The aim is to find the biaxial strain in the (001) plane that gives RuO2 (rutile) a density of 6.97 g/cm³, within 0.02 g/cm³. This is worked out with a series of calculations using PBEsol in VASP 6.6.1. Runs are possible at -2.4, -1.2, 0, +1.2 and +2.4 %, and at no other settings.

To begin with, a run at -1.2 % gives 7.27 g/cm³. With the current value too high, we can use a simple physical fact. Stretching a crystal usually lowers its density. Following this, the search moves to +1.2 % and obtains 7.06 g/cm³. On a straight line through the last two points, the target sits at about +2.2 %. The closest setting available is +2.4 %, with a result of 6.96 g/cm³. This is close enough to the target of 6.97 g/cm³, and the search stops.